At what biaxial strain in the (11-20) plane is the mean nearest-neighbour distance of ZnO (wurtzite) 1.977 Å, to within 0.001 Å? We find out with PBEsol calculations in Quantum ESPRESSO. Runs are possible only at -1, 0, +1 and +2 %.

At +2 %, the first result is 1.983 Å. The value so far is too high. Since stretching a crystal usually moves its atoms apart, the next run uses 0 %. It gives 1.971 Å. A straight line through the last two results puts the target at roughly +1.0 %. At +1 %, the nearest setting available, the value is 1.976 Å. The value falls within the tolerance. No further run is needed.

The table below lists all runs in the order in which they were made.

| strain (%) | mean nearest-neighbour distance (Å) |
|---|---|
| 2 | 1.983 |
| 0 | 1.971 |
| 1 | 1.976 |